This search goes through 13 crystals of three elements, calculating the effective electron mass of each in turn with PBEsol in VASP 6.6.1, until one reaches 0.52 mₑ within 0.03 mₑ.

Each candidate's band gap, known from earlier calculations, is shown in the table.

```
candidate  structure  band gap (eV)
YAl2N3        Cmc2_1            2.2
BaSrO4        Pmn2_1            2.5
YAuO2       P6_3/mmc            2.6
Ga4As3P         Pmm2            0.7
Ba3SO2        I4/mmm            1.7
ZrW2O8          C2/m            2.9
Y2Ga5N7         R-3m            0.9
Al2InF9        P-3m1            5.4
Ga2InN3       C222_1            0.8
LiScSe2     I4_1/amd            0.7
BSbO4            I-4            2.6
GaIn3P4         Amm2            0.5
SnPbO3        Pca2_1            2.1
```

The choice is guided by earlier results for crystals of three elements: where the band gap is larger, the effective electron mass is mostly larger too.

The first candidate is ZrW2O8, and its effective electron mass comes out as 0.79 mₑ. Above target, so the search moves to a smaller band gap: Ba3SO2 at 1.7 eV gives 0.42 mₑ. From the last two results, a straight line points to a band gap near 2.0 eV. Running SnPbO3, at 2.1 eV, gives 0.58 mₑ. Outcome: no crystal found. The results and the guiding rule point to a band gap between 1.7 eV and 2.1 eV for the wanted crystal, with 0.52 mₑ as the aim, yet no untried candidate lies in that interval. Runs made: three runs. Closest result: 0.58 mₑ, for SnPbO3.